## Looking through crystals of three elements for the right volume per atom

The aim here is to find, among 11 crystals of three elements, one with a volume per atom of 15.6 Å³ to within 0.8 Å³. Each candidate gets its own r2SCAN calculation in the unnamed plane-wave code, one after the other. The table gives the known mean atomic mass of each candidate.

```
candidate  structure  mean atomic mass (u)
ZrAlC2          R-3m                  35.6
Sr4TeS3        Pm-3m                  71.8
PbTiO3        P2_1/m                  60.6
PtSiGe        P4/mmm                  98.6
Si3GeSn2        F222                  65.7
FeCoSi4        Fd-3m                  37.9
ZrTa3C4         R-3m                  85.3
Nb4CN3        P4/mmm                  53.2
Sr3Ta2O8        R-3m                  57.9
In7Sb6As         R3m                 114.9
NaLiO2      P6_3/mmc                  15.5
```

Among crystals of three elements, a higher mean atomic mass has mostly gone with a larger volume per atom in earlier results, so that is our guide here.

Starting with In7Sb6As, we get a volume per atom of 34.3 Å³. Too high. Going to a lower mean atomic mass, we tried Nb4CN3 (53.2 u) and got 10.9 Å³. Drawing a straight line through the two latest results, the target should sit at a mean atomic mass of roughly 65.6 u. Among those left, Si3GeSn2 is nearest at 65.7 u. Its result is 20.0 Å³. A linear estimate from the last two results points to a mean atomic mass near 59.7 u. The nearest remaining candidate is PbTiO3 (60.6 u), which gives 15.3 Å³. This is the one we were looking for, found after four runs.